For Ga3B2Sb2P3 (R3m), we look for the pressure that brings the mean nearest-neighbour distance to 2.2507 Å, allowing a tolerance of 0.0030 Å. Each run is a PBE calculation in VASP 6.6.1. The settings open to us are limited to 0, 2, 4 and 8 GPa, so only these can be considered.

At 0 GPa, the first calculation yields 2.2698 Å. The result is too high. Physics helps with the next choice here: pressure usually brings the atoms closer together. Following this, we move to 4 GPa, which gives 2.2364 Å. By a linear estimate through the last two runs, the target lies near 2.3 GPa. The run at 2 GPa, the nearest available setting, gives 2.2521 Å. This is within the tolerance, so the search ends here.